# Finding the biaxial strain in the (010) plane that gives W2MoO9 (Cmmm) a chosen density

In this search, the setting that changes is the biaxial strain in the (010) plane, and the goal is a density of 5.514 g/cm³ for W2MoO9 (Cmmm), within 0.010 g/cm³. All runs use PET-OMAD-S in UPET 0.3.1. It helps to keep in mind that the calculations cover just -1, 0, +1 and +2 %, and nothing beyond these settings.

Starting at 0 %, the calculation returns 5.601 g/cm³. The value so far is too high. Since stretching a crystal usually lowers its density, the next setting to try is +2 %, on the side this points to. It gives 5.418 g/cm³.

Drawing a straight line through the two most recent results points to about +1.0 %. We take the closest setting, +1 %, and get 5.509 g/cm³. With this, the target of 5.514 g/cm³ is met within the tolerance, and no further runs are needed.